**Which pressure gives Ta2S5 (C2/m) the density I wanted**

Here the goal is a density of 4.989 g/cm³ for Ta2S5 (C2/m), to within 0.010 g/cm³, by adjusting the pressure. I did the calculations with PBEsol in GPAW. Runs are only possible at 0, 0.5, 1 and 2 GPa, so I'll stick to those.

First I tried 0 GPa. That gives 4.959 g/cm³.

The result so far is too low, and pressure raises the density. That points to 0.5 GPa, and the run there gave 5.009 g/cm³. So the search ends without a match. The neighbours 0 GPa and 0.5 GPa straddle 4.989 g/cm³, and neither is close enough. I would report 0.5 GPa, which gave 5.009 g/cm³, and note that a linear estimate places the target near 0.30 GPa.